Objective: identify which of 13 crystals of space group P4/mmm has a volume per atom of 17.2 Å³, within 1.0 Å³. The volume per atom is calculated with PBE in the unnamed code, one candidate at a time. The table below gives the mean atomic mass of every candidate, which is known beforehand.

<table>
<tr><th>candidate</th><th>mean atomic mass (u)</th></tr>
<tr><td>B3As5</td><td>50.9</td></tr>
<tr><td>SrCoN2</td><td>43.6</td></tr>
<tr><td>PtB10</td><td>27.6</td></tr>
<tr><td>NiGe</td><td>65.7</td></tr>
<tr><td>GaSi</td><td>48.9</td></tr>
<tr><td>ZrGaH4</td><td>27.5</td></tr>
<tr><td>HF</td><td>10.0</td></tr>
<tr><td>TiTa2Si3</td><td>82.3</td></tr>
<tr><td>ScBiTe3S</td><td>111.5</td></tr>
<tr><td>RbBr2</td><td>81.8</td></tr>
<tr><td>SrVHO2</td><td>34.3</td></tr>
<tr><td>Sr5AlO2</td><td>62.1</td></tr>
<tr><td>Pb4Te3Se</td><td>161.3</td></tr>
</table>

Earlier results for crystals of space group P4/mmm show that a higher mean atomic mass mostly goes with a larger volume per atom. This guides the choice among crystals of space group P4/mmm.

Sr5AlO2 is calculated first. Its volume per atom is 27.1 Å³. Since the value exceeds the target, ZrGaH4 is chosen next for its lower mean atomic mass of 27.5 u. Result: 9.1 Å³. By a linear estimate from the last two results, the target lies at a mean atomic mass near 43.1 u. SrCoN2, at 43.6 u, is the closest remaining candidate and gives 13.5 Å³. A straight line through the last two results places the target at a mean atomic mass of about 57.1 u. Of the remaining candidates, B3As5 is nearest, at 50.9 u, and gives 30.6 Å³. The result is above the target, so the next candidate has a lower mean atomic mass: GaSi, at 48.9 u. It gives 17.8 Å³. This crystal meets the target of 17.2 Å³ within tolerance. The search ends after five runs.